Tuning the transverse strain of ZnCd3Se2S2 (Pm) by adjusting the strain along [010] under uniaxial stress

Which strain along [010] under uniaxial stress gives ZnCd3Se2S2 (Pm) a transverse strain of -0.49 %, within 0.05 %? To find out, we ran PBE calculations in VASP 6.6.1 at several settings. Only the settings -1.5, -0.75, +0.75 and +1.5 % were available for the runs.

Starting at -1.5 %, we obtain 0.48 %. Because a crystal that is stretched in one direction usually shrinks across it, a result that is too high tells us which side of the range to try next. We therefore choose +0.75 % and obtain -0.25 %. Drawing a straight line through the two most recent points gives roughly +1.49 % for the target. The closest setting we can use is +1.5 %, and it yields -0.49 %. The search is therefore complete after three runs.

The complete set of runs, in order of execution, is given in the table that follows.

```
strain (%)  transverse strain (%)
-1.5                         0.48
0.75                        -0.25
1.5                         -0.49
```